We have 8 crystals of space group Imm2. We want one with an effective hole mass of 1.3 mₑ, give or take 0.1 mₑ. Each candidate is calculated in turn, using PBE in VASP 6.6.1. The table below lists the minimum direct gap for each candidate. These values come from earlier calculations.

```
candidate    minimum direct gap (eV)
Ga3In2AsP4                      0.64
Mg4CdSe4S                       2.16
Al2Ga3SbAs4                     0.37
AlGa4P5                         1.77
InBiTeS2                        1.43
Sc2GaIn2Sb5                     0.57
Zr2HfGeO8                       2.12
Al6InAs6P                       1.29
```

Among crystals of space group Imm2, a larger minimum direct gap mostly goes with a larger effective hole mass. This guides our choice.

We begin with Zr2HfGeO8. Its calculated effective hole mass is 1.9 mₑ. Above the target, so the next candidate should have a smaller minimum direct gap. InBiTeS2, at 1.43 eV, gives 1.3 mₑ. That is our crystal. In total we made two runs.